Using PBE+D3(BJ) in VASP 6.6.1, we will search for the biaxial strain in the (0001) plane at which the band gap of WMoSe4 (P-6m2) comes to 0.70 eV, allowing a deviation of 0.01 eV. In this tutorial, the only settings we can run are 0, +1.2, +2.4 and +3.6 %.

To begin, a run at 0 % yields 0.78 eV. The first run already used a setting at the end of the range, and its value came out too high. That leaves only the settings on one side of it, so the next run uses +2.4 %. It gives 0.70 eV. Since this lies within the tolerance, no further runs are needed.